# Finding the strain along [100] under uniaxial stress at which CaCu2O3 (Pmmn) reaches the wanted uniaxial stress

This report tracks a search for the strain along [100] under uniaxial stress that brings the uniaxial stress of CaCu2O3 (Pmmn) to -3.996 GPa within 0.400 GPa, using SG4 in VASP. Runs are possible only at -3, -1.5, +1.5 and +3 %.

Run 1 at +1.5 % gives 2.166 GPa.

The value so far is too high. Since more stretching needs more tensile stress, the next run used -1.5 %, which gave -2.151 GPa.

A linear estimate from the last two runs puts the target near -2.8 %. We run at -3 %, the closest available setting, and get -4.064 GPa.

The target, -3.996 GPa, is met within tolerance. Search complete.